# Screening of zinc-doped crystals for a chosen substitution energy

Here the question is which of 14 zinc-doped crystals reaches a substitution energy of 0.55 eV within 0.10 eV, answered by calculating one candidate at a time with PBE in VASP 6.6.1.

Earlier calculations provide the distance to the site's neighbours of each candidate, as given in the table below.

```
candidate  crystal structure                      defect  mean distance to neighbours (Å)
Fe4Co3Ni               Im-3m  Zn-doped, cell of 32 atoms                           2.4973
CoNi3Si8               Pm-3m  Zn-doped, cell of 24 atoms                           2.4160
AlInS3                   R32  Zn-doped, cell of 30 atoms                           2.5888
GaSb             zinc blende  Zn-doped, cell of 32 atoms                           2.6480
AlInP2                   R3m  Zn-doped, cell of 28 atoms                           2.3803
Al10WMo                 P312  Zn-doped, cell of 36 atoms                           2.7958
LuInCu2              Heusler  Zn-doped, cell of 32 atoms                           2.7380
NaLiNb2O6                 R3  Zn-doped, cell of 40 atoms                           2.2291
Al2PN                   P3m1  Zn-doped, cell of 36 atoms                           2.2712
Hf4AlInC2              P-6m2  Zn-doped, cell of 32 atoms                           3.2007
CoSi2               fluorite  Zn-doped, cell of 24 atoms                           2.4719
Sc3InN4                 Pmmm  Zn-doped, cell of 32 atoms                           2.2997
Nb3Ga3N8                  Pm  Zn-doped, cell of 28 atoms                           2.0533
AlGaAg2O4              P-3m1  Zn-doped, cell of 32 atoms                           2.0830
```

Earlier results for zinc-doped crystals show that those with a larger distance to the site's neighbours mostly have a lower substitution energy. This trend guided the choice of candidates.

The first candidate is Zn-doped Nb3Ga3N8, with a calculated substitution energy of 1.96 eV. The value lies above the target. The search therefore moves to Zn-doped AlInP2, whose distance to the site's neighbours of 2.3803 Å is larger, and obtains 0.50 eV. This matches 0.55 eV within the tolerance, and the search ends with this crystal.